Finding the biaxial strain in the (0001) plane that gives PdSb (NiAs type) a wanted basal-plane phonon-limited resistivity at 300 K

Using PBEsol in the unnamed code, the basal-plane phonon-limited resistivity at 300 K of PdSb (NiAs type) is calculated at several values of the biaxial strain in the (0001) plane until it comes to 15.5 μΩ cm, within 0.1 μΩ cm. Possible runs are restricted to the settings 0, +1, +2 and +3 %.

A first calculation at +2 % gives 15.2 μΩ cm. Too low. One run alone does not tell which way to move, so a second run follows at +3 %, giving 15.5 μΩ cm. The result falls within the tolerance. No further runs are needed.